# Screening crystals that contain tin by volume per atom

Among 10 crystals that contain tin, we look for one with a volume per atom of 18.1 Å³ ± 0.5 Å³. Candidates are calculated one by one with PBEsol in VASP 6.6.1. Already known for every candidate is its mean atomic mass:

```
candidate	structure	mean atomic mass (u)
Cu2AgSn	R-3m	88
SrSn6N8	Imm2	61
InAg2Sn	P3m1	112
Na2MoSnO6	R-3	36
Sn5TeSe4	C2/m	104
Ge4SnTeS4	R3m	67
ZrRuSnPbO6	Imm2	61
SrScSi2Sn2	Amm2	71
GeSnSb2	I-42d	109
BeSnPbSe3	P3m1	95
```

Since earlier results for crystals that contain tin mostly pair a higher mean atomic mass with a larger volume per atom, the search is guided by the mean atomic mass.

BeSnPbSe3 is calculated first and gives 24.8 Å³.

Since the value is too high, the next candidate has a lower mean atomic mass: SrSn6N8, with 61 u. Result: 18.4 Å³.

This crystal meets the target 18.1 Å³, and the search ends.